Goal: find among 10 films with (11-20) faces one with a surface energy of 2.195 J/m² within 0.080 J/m². Candidates are calculated one after another using PBEsol in GPAW.

The following table gives the mean nearest-neighbour distance of each candidate. All values come from earlier calculations.

| candidate | crystal structure | film | mean nearest-neighbour distance (Å) |
|---|---|---|---|
| Zn3CdO4(11-20) | P3m1 | 4.9 Å | 1.92 |
| LiGaGe(11-20) | P6_3mc | 10.5 Å | 2.58 |
| VAlC2(11-20) | R3m | 6.5 Å | 1.86 |
| GeS(11-20) | R3m | 5.6 Å | 2.35 |
| Al2PN(11-20) | P3m1 | 6.9 Å | 1.97 |
| Si2GeC(11-20) | P6_3mc | 6.9 Å | 2.00 |
| TaSiC2(11-20) | R3m | 8.0 Å | 1.91 |
| LiAgCl2(11-20) | R3m | 6.0 Å | 2.36 |
| Cs2GeCS(11-20) | P-6m2 | 5.3 Å | 2.72 |
| Zr2Al(11-20) | P6_3/mmc | 9.7 Å | 2.84 |

Known trend for films with (11-20) faces: as mean nearest-neighbour distance rises, surface energy mostly falls. The choice of candidates follows this.

LiGaGe(11-20) is calculated first. It gives 0.774 J/m². That is too low. Next comes a crystal with a smaller mean nearest-neighbour distance: Al2PN(11-20), at 1.97 Å. It gives 0.484 J/m². Al2PN(11-20) went the wrong way. So the mean nearest-neighbour distance alone does not decide the result. The search continues. Being too low, the value points to a smaller mean nearest-neighbour distance. Accordingly, VAlC2(11-20) (1.86 Å) is calculated next, giving 2.150 J/m². This crystal fits. The search is complete after three runs.